## How I picked one of the crystals that contain zirconium for its effective electron mass

Which of 11 crystals that contain zirconium has an effective electron mass of 0.65 mₑ, within 0.02 mₑ? I worked through them one at a time with r2SCAN+rVV10 calculations in VASP 6.6.1. All geometries had been relaxed with PBE+D3(BJ) before I ran these calculations. Earlier calculations give the band gap of each candidate, listed in the table below.

| candidate | structure | band gap (eV) |
|---|---|---|
| ZrHfI2N2 | R3m | 1.02 |
| ZrPbBr2O2 | P4mm | 2.14 |
| ZrSn4Se10 | P-3m1 | 0.53 |
| ZrHf2Se2S4 | P3m1 | 0.71 |
| Zr2Se3S | P3m1 | 0.45 |
| Zr2Hf2SnS10 | P-3m1 | 1.05 |
| ZrSn4Se2S8 | P3m1 | 0.82 |
| ZrPtS4 | C2/m | 0.59 |
| Zr2SeS3 | P3m1 | 0.76 |
| ZrHf3Se2S6 | Pm | 0.86 |
| ZrHf3Se8 | P-3m1 | 0.48 |

Earlier results for crystals that contain zirconium suggest that the effective electron mass is mostly larger when the band gap is larger. That guided my choice.

The first candidate is ZrHf2Se2S4, and its effective electron mass comes out as 0.55 mₑ.

To bring the value up, ZrHf3Se2S6 is chosen for its larger band gap (0.86 eV). Result: 0.51 mₑ.

That result for ZrHf3Se2S6 goes against the trend, so the band gap alone doesn't decide it. I continued from this point. To bring the value up, Zr2Hf2SnS10 is chosen for its larger band gap (1.05 eV). Result: 0.64 mₑ.

So this crystal is the answer, after three runs.